## Screening of crystals that contain arsenic by volume per atom

The aim is to identify which of 12 crystals that contain arsenic has a volume per atom of 16.67 Å³ within 0.60 Å³. Candidates are calculated one after another with MACE-MPA-0 in MACE.

For all candidates, the mean atomic mass is available in advance, as listed below.

| candidate | structure | mean atomic mass (u) |
|---|---|---|
| GaB2As3 | P3m1 | 52.68 |
| B4As2PN | R3m | 29.76 |
| Al2Ga3As2P3 | R3m | 50.59 |
| Al3B3AsN5 | Cm | 21.53 |
| NiAs2O6 | P-31m | 33.84 |
| BaCaLaAsO6 | F-43m | 48.72 |
| InAgAsCl | R3m | 83.27 |
| InBAsP | Pmn2_1 | 57.88 |
| GaAl3As4 | P-43m | 56.29 |
| Al8Sb4AsP3 | R3m | 54.42 |
| ScNiAs | half-Heusler | 59.52 |
| Al4As2PN | Cm | 37.84 |

For crystals that contain arsenic, it is known from earlier results that a higher mean atomic mass is mostly accompanied by a larger volume per atom. This trend is used to select the next candidate.

The calculation of InAgAsCl is carried out first and gives 28.91 Å³.

The last result exceeds the target. A candidate with a lower mean atomic mass is therefore calculated: BaCaLaAsO6 (48.72 u), which yields 14.76 Å³.

A linear estimate from the last two results places the target near a mean atomic mass of 53.38 u. The closest remaining candidate is GaB2As3, at 52.68 u, which yields 16.64 Å³.

The search ends here, since this crystal reaches the target of 16.67 Å³ within the tolerance after three runs.